Here the search runs over 12 crystals of space group R-3m. The aim is a volume per atom of 15.4 Å³, within 0.8 Å³, and each candidate is calculated separately with PBE in VASP 6.6.1. For every candidate the mean atomic mass is already known, and the table below lists it.

| candidate | mean atomic mass (u) |
|---|---|
| K3NaTe2 | 65.91 |
| TaSi6 | 49.92 |
| Ge7I | 79.41 |
| Ga2InO | 67.57 |
| KLiBr2 | 51.46 |
| Hf2Si3N | 75.87 |
| NaBeH2 | 8.50 |
| Tl2Cu2GeTe | 122.68 |
| Nd3Si2I | 102.63 |
| Zn2O | 48.92 |
| CaOs | 115.15 |
| Zr2Si3 | 53.34 |

In earlier results for crystals of space group R-3m, the crystals whose mean atomic mass is higher mostly have a volume per atom that is larger. This trend guides the choice.

1. First we calculate K3NaTe2, which gives 67.9 Å³.
2. Too high. Following the rule of thumb, we choose NaBeH2, whose mean atomic mass of 8.50 u is lower, and find 12.4 Å³.
3. The result lies below the target. We therefore turn to a crystal with a higher mean atomic mass, namely Zn2O (48.92 u), and obtain 13.5 Å³.
4. This is too low, so the next candidate should have a higher mean atomic mass: KLiBr2, with a mean atomic mass of 51.46 u. It gives 28.6 Å³.
5. The result lies above the target. We therefore turn to a crystal with a lower mean atomic mass, namely TaSi6 (49.92 u), and obtain 15.2 Å³.

With this, the crystal that matches the target of 15.4 Å³ has been found.